The question addressed was at what pressure the maximum zone-centre phonon frequency without LO shift of Bi2Sb2Te3Se3 (Cm) would be 172.63 cm⁻¹, with a tolerance of 0.60 cm⁻¹. It was answered by a series of PBE+D3(BJ) calculations in the unnamed code. Only the settings 0, 1.5, 3 and 4.5 GPa were accessible to the calculations.

Starting at 4.5 GPa, the calculation gave a value of 184.64 cm⁻¹. Because the opening run sat at an extreme of the range and its result exceeded the target, the search continued from the one side left open. Setting 3 GPa was tried next and yielded 180.65 cm⁻¹. The last two results, joined by a straight line, pointed to roughly 0.0 GPa. Since 0 GPa was the nearest available setting, the run was made there, giving 172.52 cm⁻¹. This met the target of 172.63 cm⁻¹ within the tolerance, and no further runs were made.

Every run mentioned above appears in the following table, arranged in the order of execution.

| pressure (GPa) | max. phonon at Γ, no LO shift (cm⁻¹) |
|---|---|
| 4.5 | 184.64 |
| 3 | 180.65 |
| 0 | 172.52 |